Question for this entry: at which shear strain between [110] and [001] does the mean nearest-neighbour distance of GaN (zinc blende) come to 1.9365 Å (within 0.0008 Å)? I answer it with r2SCAN runs in the unnamed plane-wave code. My runs have to be done at one of 0, +1.5, +3 and +4.5 %.

The first run, at 0 %, gives 1.9476 Å.
My starting point was already at the end of the range, and the result there was too high. That leaves only one direction to go, so the next run was +1.5 %, which gave 1.9420 Å.
Drawing a straight line through the last two points puts the target near +3.0 %. At +3 %, the nearest available, the result is 1.9366 Å.
Done. +3 % gives 1.9366 Å, close enough to 1.9365 Å.